# Tuning the volume per atom of Na3CuI4 (R-3m) by pressure

The aim is to find the pressure that gives Na3CuI4 (R-3m) a volume per atom of 28.94 Å³, to within 0.10 Å³. Runs with PBE in VASP 6.6.1 settle the question. Runs are available only at the following settings: 0, 0.5, 1, 1.5 and 2 GPa.

At 0 GPa, the starting point, the result is 31.45 Å³. The value so far is too high. Since pressure lowers the volume per atom, the next setting to try is 1 GPa, and it gives 30.10 Å³. From a straight line through the two latest results, the target should be reached at roughly 1.86 GPa. At 2 GPa, the nearest setting available, the result is 28.97 Å³. The result lies within the tolerance, and the search is finished.